# Search over strain along [0001] under uniaxial stress for a target volume per atom of BiFeO3 (R3c)

For BiFeO3 (R3c), the strain along [0001] under uniaxial stress is sought at which the volume per atom equals 12.536 Å³ to within 0.010 Å³. The runs were made in the unnamed code with HSE06. Calculations can be carried out only at the following settings: -1.5, -1, -0.5 and 0 %.

A first run was made at 0 %, giving 12.554 Å³. With the value so far being too high, the search is moved towards −0.5 %, because stretching a crystal usually gives it more volume. This run gives 12.506 Å³. The target of 12.536 Å³ lies between the results for −0.5 % and 0 %, which are neighbouring settings, but neither result is within the tolerance. The closest result, 12.554 Å³, is obtained with 0 %. A straight line between the two results reaches the target at about −0.19 %.